Using PET-OMAD-S in UPET 0.3.1, we vary the biaxial strain in the (001) plane for TaNb2B2 (P4/mbm) until its density comes to 9.75 g/cm³, within 0.03 g/cm³. Runs are possible only at the following settings: 0, +1.5, +3 and +4.5 %.

At 0 %, the first result is 10.35 g/cm³.
The current result is too high. We know that stretching a crystal usually lowers its density, so we move to +1.5 %, and the value there is 10.15 g/cm³.
A linear estimate from the last two runs puts the target near +4.5 %. We run at +4.5 %, the closest setting available, and get 9.76 g/cm³.
This result is close enough to 9.75 g/cm³, so we stop here.

The table below lists every run described above, in the order in which it was made.

| strain (%) | density (g/cm³) |
|---|---|
| 0 | 10.35 |
| 1.5 | 10.15 |
| 4.5 | 9.76 |